# Biaxial strain in the (0001) plane as a means of setting the in-plane stress of NaMo6Se8 (R-3)

Using VASP with PBEsol, we determine the biaxial strain in the (0001) plane at which the in-plane stress of NaMo6Se8 (R-3) comes to −2.4 GPa, allowing a tolerance of 0.2 GPa. Runs are limited to -2.4, -1.2, +1.2 and +2.4 %, and no intermediate settings are available.

The first run, at +1.2 %, gives 1.0 GPa. So far the value is too high. It is known that more stretching needs more tensile stress. The search therefore moves to −1.2 %, which gives −1.2 GPa. The last two results define a straight line that meets the target at about −2.5 %. At −2.4 %, the nearest setting available, the value is −2.4 GPa. This agrees with the target of −2.4 GPa within the tolerance, and the search ends after three runs.

A summary of these runs, in the order in which they were performed, is given in the following table.

| strain (%) | in-plane stress (GPa) |
|---|---|
| 1.2 | 1.0 |
| −1.2 | −1.2 |
| −2.4 | −2.4 |